Among 12 crystals that contain indium, we look for one whose band gap is 1.374 eV, allowing 0.070 eV. Each candidate's band gap is calculated in turn using r2SCAN+D3(BJ) in GPAW 26.7.0. The calculations use crystal structures that had already been relaxed with another method, PBEsol.

For each candidate, the mean atomic mass is known in advance, as the following table shows.

| candidate | structure | mean atomic mass (u) |
|---|---|---|
| AlIn3O6 | Cm | 46.74 |
| AlInP2 | R3m | 50.94 |
| Ga3InN4 | Cm | 47.50 |
| InAg | P4/mmm | 111.34 |
| In2AsP | P3m1 | 83.88 |
| GaInAsN | P3m1 | 68.37 |
| InBP2 | P3m1 | 46.89 |
| RbInH4 | I-4m2 | 34.05 |
| Al2Ga3In3As8 | Pm | 75.44 |
| K2InAgCl6 | Fm-3m | 51.36 |
| Ga2In3N5 | Cm | 55.39 |
| In2Te5 | I4/m | 123.95 |

To decide which candidate to try, we rely on earlier results for crystals that contain indium, in which those with a higher mean atomic mass mostly have a smaller band gap.

1. The search starts with AlInP2, for which the result is 1.679 eV.
2. Since the result is above the target, we turn to a crystal with a higher mean atomic mass, namely Ga2In3N5 (55.39 u). It gives 0.510 eV.
3. The result is too low, so we pick K2InAgCl6, which has a lower mean atomic mass of 51.36 u. Its calculation gives 1.408 eV.

This is the crystal we were looking for, so the search ends here after three runs.